Calculations with PET-MAD-S 1.6 in UPET are used to answer one question: at which biaxial strain in the (100) plane does AuRuGe2 (Pmn2_1) reach a mean nearest-neighbour distance of 2.4850 Å, within 0.0008 Å? The choice is restricted. Runs are possible at -2, -1, 0, +1 and +2 %, and not at values in between.

The first run, at 0 %, gives 2.4745 Å.

Here the result is too low. Since stretching a crystal usually moves its atoms apart, we can tell where to look rather than guess. The next run uses +2 %, and it yields 2.4848 Å.

We are now within the tolerance, and the search is complete.